The task is to find which of 13 crystals that contain phosphorus has a minimum direct gap of 0.64 eV, within 0.06 eV. The minimum direct gap is calculated for one candidate at a time with optB86b-vdW in VASP 6.6.1. The crystal structures had been relaxed beforehand with PBEsol. The following table lists the mean atomic mass, already known, for each candidate.

\begin{tabular}{lrr}
\hline
candidate & structure & mean atomic mass (u) \\
\hline
BeSnP2 & I-42d & 47.4 \\
Li9P2N & R-3m & 11.5 \\
Al2BP3 & I-4m2 & 26.3 \\
InP & zinc blende & 72.9 \\
ZnSnP2 & I-42d & 61.5 \\
CdSnP2 & I-42d & 73.3 \\
AlP & wurtzite & 29.0 \\
Ba3BPO3 & P6\_3/mmc & 62.7 \\
K4PCl & P-6m2 & 37.1 \\
GaIn3As2P2 & P-4m2 & 78.2 \\
MgSnP2 & I-42d & 51.2 \\
Al2GaInP4 & R3m & 45.3 \\
Ga2In4As3P3 & Cm & 76.4 \\
\hline
\end{tabular}

Among crystals that contain phosphorus, a higher mean atomic mass has in earlier results mostly gone with a smaller minimum direct gap, and the choice is made accordingly.

For the first candidate, Ga2In4As3P3, the minimum direct gap comes out as 0.18 eV. Since the value falls short of the target, the search moves to a lower mean atomic mass and takes ZnSnP2 (61.5 u). Its result is 0.83 eV. From the last two results, a linear estimate locates the target at a mean atomic mass of about 65.9 u. Ba3BPO3, at 62.7 u, is the closest candidate left and gives 1.68 eV. Against the rule of thumb, Ba3BPO3 lies further from the target than the previous candidate. The mean atomic mass is therefore not the only factor, and the search goes on. Since the value exceeds the target, the search moves to a higher mean atomic mass and takes CdSnP2 (73.3 u). Its result is 0.38 eV. Joining the two latest results by a straight line gives a mean atomic mass of roughly 71.2 u for the target. Among those left, InP, with 72.9 u, lies nearest. Its result is 0.61 eV. The result agrees with the target of 0.64 eV within the tolerance, and this crystal is therefore the one that was sought.